Task: among 10 crystals that contain oxygen, find one with a Young's modulus of 116.57 GPa, within 8.00 GPa. Each candidate is calculated separately with PBE in VASP. The table below lists the formation energy of every candidate, taken from earlier calculations.

```
candidate          structure  formation energy (eV/atom)
ZnCdO2                  Cmmm                       -1.19
Mg3HgO4                 Cmmm                       -1.96
TaInS2O2                Cmmm                       -1.37
Ba3Zr2TiO9             P-3m1                       -3.25
YAsO4               I4_1/amd                       -2.39
Ba2TiTaO6             P4/mmm                       -3.01
GeSiO3      cubic perovskite                       -1.69
Ba2ZnHgO4             P4/mmm                       -1.77
Mg4ZnO5                 Immm                       -2.45
ZnO                 wurtzite                       -1.44
```

Among crystals that contain oxygen, earlier results show that a higher formation energy mostly goes with a lower Young's modulus. We use this to choose the next candidate.

The search begins with GeSiO3, whose Young's modulus is 321.67 GPa. With the value above the target, TaInS2O2 is chosen for its higher formation energy of -1.37 eV/atom. It yields 123.41 GPa. The search among the candidates therefore ends with this crystal, whose result lies within the tolerance.